# Target minimum optical phonon frequency among crystals with the wurtzite structure

Which of 9 crystals with the wurtzite structure has a minimum optical phonon frequency of 37.0 cm⁻¹, within 2.0 cm⁻¹? The minimum optical phonon frequency is calculated with PBE+D3(BJ) in VASP, one candidate at a time.

The table lists the bulk modulus of the candidates, as obtained in earlier calculations.

```
candidate  bulk modulus (GPa)
GaN                       180
ZnO                       137
InSb                       42
InAs                       54
InP                        65
AlAs                       73
InN                       128
CdS                        59
ZnSe                       63
```

In earlier results for crystals with the wurtzite structure, the minimum optical phonon frequency is mostly higher when the bulk modulus is higher. This relation is used to select the next candidate. The first candidate is ZnSe, with a calculated minimum optical phonon frequency of 50.1 cm⁻¹. This is above the target, so the next candidate has a lower bulk modulus: InSb, with a bulk modulus of 42 GPa. It gives 25.1 cm⁻¹. From a straight line through the last two results, the target corresponds to a bulk modulus of about 52 GPa. The nearest candidate left is InAs, with 54 GPa. It gives 35.6 cm⁻¹. This matches the target within the tolerance, so this crystal is the one sought.